Task: find the biaxial strain in the (100) plane at which Sn5Te2Se2S (Imm2) has a volume per atom of 28.47 Å³, within 0.06 Å³. The runs use PBEsol in VASP 6.6.1. We can run the calculation at 0, +1, +2 and +3 % only.

Start at 0 %. The result is 27.69 Å³. The current value is too low. Physics tells us that stretching a crystal usually gives it more volume. This points to +2 %, which gives 28.43 Å³. This is within the tolerance. The search ends.